Search over the strain along [001] under uniaxial stress for a target volume per atom of GaP (zinc blende)

The strain along [001] under uniaxial stress at which the volume per atom of GaP (zinc blende) reaches 21.215 Å³, within 0.030 Å³, is sought by calculations with PET-OMat-S in UPET. No settings other than 0, +1.5, +3 and +4.5 % were considered in the runs.

A first run at 0 % gives 20.866 Å³.

The result is too low, and stretching a crystal usually gives it more volume. The next setting is therefore +1.5 %, for which 21.002 Å³ is obtained.

From the last two runs, a straight line suggests about +3.8 %. The closest setting available is +4.5 %, which yields 21.278 Å³.

The results at +1.5 % and +4.5 % enclose the target. A run at +3 %, between these settings, gives 21.136 Å³.

The results for the neighbouring settings +3 % and +4.5 % bracket the target of 21.215 Å³, and no setting in between is available. Neither is within the tolerance. +4.5 % is closest, with 21.278 Å³. By linear interpolation the target corresponds to about +3.8 %.